Search over biaxial strain in the (0001) plane for a wanted effective hole mass of GaIn3Se2S2 (P3m1)

The biaxial strain in the (0001) plane at which the effective hole mass of GaIn3Se2S2 (P3m1) reaches 0.412 mₑ, within 0.010 mₑ, was determined by calculations with LDA in SIESTA 5.4.2. Before these calculations, the structures were relaxed with PBE+D3(BJ). Calculations are restricted to the settings -3.6, -2.4, -1.2 and 0 %, and no others can be run.

The first run, at 0 %, gave 0.169 mₑ. Since the first run already used an extreme setting and its value came out too low, the search could only continue in one direction. The next run was made at -2.4 %, which gave 0.271 mₑ. The direction was right but the step too short, so the search went on to -3.6 %, which gave 0.406 mₑ. This lies within the tolerance, and the search was stopped after three runs.

The runs referred to above are summarised in the following table, in the order in which they were performed.

| strain (%) | hole mass (mₑ) |
|---|---|
| 0 | 0.169 |
| -2.4 | 0.271 |
| -3.6 | 0.406 |